### Finding the thickness of a film with (001) faces that gives Hf3CN2 (Immm) a chosen density of states near the Fermi level

Which thickness of a film with (001) faces gives Hf3CN2 (Immm) a density of states near the Fermi level of 0.480 states/eV per atom within 0.009 states/eV per atom? Runs with r2SCAN in VASP 6.6.1 answer this. Runs are possible only at 4.8, 9.6, 14.5 and 19.3 Å.

First run at 14.5 Å gives 0.338 states/eV per atom. Too low. One run does not show which way to go, so a second run at 19.3 Å: 0.311 states/eV per atom.

The step went the wrong way. Reversing to 4.8 Å gives 0.485 states/eV per atom. The search is complete after three runs, as this result lies within tolerance.